Search over biaxial strain in the (10-10) plane for a target volume per atom in TiOsP (P-62m)

The target is a volume per atom of 13.55 Å³ ± 0.02 Å³ for TiOsP (P-62m). The biaxial strain in the (10-10) plane is varied, and each setting is evaluated with r2SCAN in VASP 6.6.1. Calculations are available only at -3, -2, -1 and 0 %.

An initial calculation at 0 % resulted in 13.88 Å³. It is known that stretching a crystal usually gives it more volume. Because the current value is too high, −1 % was chosen next, and it yielded 13.71 Å³. A linear estimate from the last two results places the target near −1.9 %. The closest available setting is −2 %, which gave 13.54 Å³. This lies within the tolerance, and the search was completed.